Problem: which of 11 crystals that contain nitrogen has an elastic constant C13 of 135.3 GPa, within 4.0 GPa? The elastic constant C13 is calculated with PET-OMAD-S in UPET, one candidate at a time. The table gives the volume per atom of the candidates, taken from earlier calculations.

| candidate | structure | volume per atom (Å³) |
|---|---|---|
| Al2GaIn2N5 | I-4m2 | 12.5 |
| Lu3InN4 | I4/mmm | 12.7 |
| AlBN2 | P-4m2 | 8.1 |
| YInN2 | P4/mmm | 13.6 |
| InBSbN | P3m1 | 17.0 |
| AlGa2In2N5 | I-4m2 | 12.7 |
| HfMo2N3 | P-3m1 | 10.4 |
| CaTiPN | R3m | 14.4 |
| Hf2TiNb2N5 | I4mm | 10.7 |
| MoSiN2 | P4/mmm | 9.6 |
| YInN2 | R-3m | 13.4 |

Among crystals that contain nitrogen, a larger volume per atom has mostly gone with a lower elastic constant C13 in earlier results. The search uses this as a guide.

For AlBN2, the first candidate, the calculated elastic constant C13 is 169.8 GPa.

Too high. Next is a crystal with a larger volume per atom, namely MoSiN2 (9.6 Å³), which gives 156.4 GPa.

From the last two results, a straight line places the target near a volume per atom of 12.0 Å³. Nearest among those left: Al2GaIn2N5 (12.5 Å³). Result: 134.9 GPa.

This is the crystal that was looked for. The search took three runs.